### Finding the biaxial strain in the (0001) plane that gives AlGaIn2O6 (P-6m2) a chosen band gap

We want the band gap of AlGaIn2O6 (P-6m2) to come to 1.482 eV, within 0.010 eV, and ask which biaxial strain in the (0001) plane achieves this. The answer comes from PBE+D3 calculations in ABINIT. We did not relax the structures with the same method: that step had already been done with PBE. We can carry out runs at -1, 0, +1 and +2 % and at no other settings.

At 0 %, the starting point, the result is 1.646 eV. This is too high, and a single run does not tell us which way to go. A second run at +1 % gives 1.563 eV. The last two points, joined by a straight line, reach the target at about +2.0 %. At +2 %, the nearest setting, the result is 1.482 eV. This meets the tolerance, and no further runs are needed.